**Screening crystals that contain gallium for a target effective hole mass**

One candidate at a time, the effective hole mass is calculated with RPBE in GPAW until one of 15 crystals that contain gallium gives 1.179 mₑ within 0.040 mₑ. Structures: relaxed with PBEsol before these calculations.

Known minimum direct gap per candidate, taken from previous calculations:

| candidate | minimum direct gap (eV) |
|---|---|
| ScGaP2 (P3m1) | 1.582 |
| GaAlN2 (C2) | 2.283 |
| LuGaO3 (P6_3/mmc) | 2.875 |
| Ga2Se3 (P6_122) | 1.332 |
| AlGa2P2N (Imm2) | 0.514 |
| ScGaAs2 (P3m1) | 1.041 |
| Al5Ga2InSb2As6 (Pm) | 0.736 |
| AlGa2N3 (P6_3mc) | 2.661 |
| GaInO3 (P6_3/mmc) | 1.913 |
| Sc2AlGaO6 (P-6m2) | 3.495 |
| GaBiO3 (P6_3/mmc) | 1.879 |
| ScGaO3 (P6_3/mmc) | 3.140 |
| AlGaInP3 (P3m1) | 1.283 |
| GaInTeS (Pmn2_1) | 1.115 |
| AlGa3In2N6 (P31m) | 1.364 |

Among crystals that contain gallium, those with a larger minimum direct gap have mostly had a larger effective hole mass in earlier results. The choice follows this trend.

Run 1: ScGaAs2. Result 0.219 mₑ.

Since the value is below the target, LuGaO3 follows, with its larger minimum direct gap of 2.875 eV. It gives 1.181 mₑ.

This crystal is the one sought. Search complete.